Take 10 crystals of space group P6_3/m. We're looking for an elastic constant C44 of 34 GPa, to within 2 GPa. We compute one candidate at a time, with PBE in the unnamed code.

The table below shows the volume per atom for each candidate. We have these from earlier calculations.

```
candidate  volume per atom (Å³)
Sn3N4                     17.16
Ge3Sb4                    34.56
Si3N4                     10.63
Hf3Ru2                    19.89
Sn3P4                     30.25
Sc3Ru2                    19.94
Ge3N4                     12.73
Sr3AlN3                   19.51
Sr3GaN3                   19.51
Ge3P4                     24.19
```

In crystals of space group P6_3/m, earlier results link the two the other way round. A larger volume per atom mostly means a lower elastic constant C44. We let that steer the choice. Let's begin with Ge3N4. We get 66 GPa. Too high. So next we want a larger volume per atom. That's Sc3Ru2, at 19.94 Å³. It gives 30 GPa. The value is too low, so we move to a smaller volume per atom. We take Sr3AlN3 (19.51 Å³) and get 37 GPa. Above target. Next is Hf3Ru2, whose volume per atom is larger, at 19.89 Å³. We get 33 GPa. This crystal fits. The search ends here.